For Li2SnPb (P4/mmm), the strain along [110] under uniaxial stress is sought at which the volume per atom equals 21.91 Å³, with a tolerance of 0.01 Å³. The values are obtained from calculations with MACE-MPA-0 in MACE. For this purpose, computations are limited to the values -3, -1.5, 0, +1.5 and +3 %.

The search begins at 0 %, where the result is 21.84 Å³. The result so far is too low. The relation that stretching a crystal usually gives it more volume determines the side on which the search continues, and the calculation at +3 % yields 21.97 Å³. According to a linear estimate from the last two runs, the target lies at about +1.6 %. The calculation is carried out at +1.5 %, the nearest available setting, and produces 21.91 Å³. This value lies within the tolerance, and the search concludes.